**Finding the pressure that gives Ba2TiPbO6 (P4/mmm) the wanted density**

At which pressure does the density of Ba2TiPbO6 (P4/mmm) come to 7.282 g/cm³, within 0.040 g/cm³? We answer this with SevenNet-l3i5 calculations in SevenNet 0.13.0. We can only run the calculation at 0, 5, 10 and 15 GPa.

The starting point is 0 GPa, with a result of 7.026 g/cm³. The value so far is too low. Since pressure raises the density, the next setting to try is 10 GPa, which gave 7.556 g/cm³. Following a straight line through the last two runs, the target falls at about 4.8 GPa. So the next run is at 5 GPa, the nearest available setting, giving 7.303 g/cm³. This meets the target of 7.282 g/cm³ within the tolerance, so no further runs are needed.